The question is at which strain along [100] under uniaxial stress the density of TiMoSi4 (F222) reaches 5.13 g/cm³, within 0.01 g/cm³. Calculations with MACE-MPA-0 in MACE answer it. The available settings are limited to -2, -1, 0, +1 and +2 %.

The first setting tried is 0 %. The calculation gives 5.16 g/cm³. At this point the value is too high. The relevant fact is that stretching a crystal usually lowers its density. This points to +2 % as the next setting. The run gives 5.10 g/cm³. The last two runs define a straight line. That line meets the target at about +1.0 %. The next run is at the nearest available setting, +1 %, and gives 5.13 g/cm³. This value is close enough to 5.13 g/cm³. The search ends after three runs.